Screening crystals of space group I4/mmm for a set value of transverse speed of sound

Candidates from a set of 15 crystals of space group I4/mmm are calculated in turn, with PET-OMat-S in UPET 0.3.1, until one has a transverse speed of sound within 0.100 km/s of 2.613 km/s. Earlier calculations give the volume per atom for every candidate. The values are as follows.

| candidate | volume per atom (Å³) |
|---|---|
| Mn2NiPd | 13.7 |
| Co2NiPt5 | 14.1 |
| HfTi6N7 | 10.0 |
| SrLaBi | 37.1 |
| CoNi2Sn6 | 20.3 |
| Hg5Te4S | 28.0 |
| NbW4 | 16.5 |
| ZrBe12 | 9.1 |
| Co4Pt5 | 13.7 |
| Ag5Au4 | 17.8 |
| HfAl3 | 17.2 |
| SnPb2SeS2 | 27.3 |
| TiH2 | 7.2 |
| Ti2NiSi6 | 15.3 |
| K3Cd2Cl7 | 30.2 |

Previous results for crystals of space group I4/mmm relate the two properties. Those with a larger volume per atom mostly have a lower transverse speed of sound, and this directs the choice. The calculation for Ti2NiSi6, the first candidate, yields 4.652 km/s. Since the value is too high, the search moves to a larger volume per atom. SnPb2SeS2, with 27.3 Å³, gives 1.840 km/s. To raise the value, a candidate with a smaller volume per atom is taken: CoNi2Sn6, at 20.3 Å³. The result is 1.894 km/s. This is too low, so a crystal with a smaller volume per atom is next: NbW4, with 16.5 Å³. It gives 2.603 km/s. This crystal fulfils the condition. The search ends after four runs.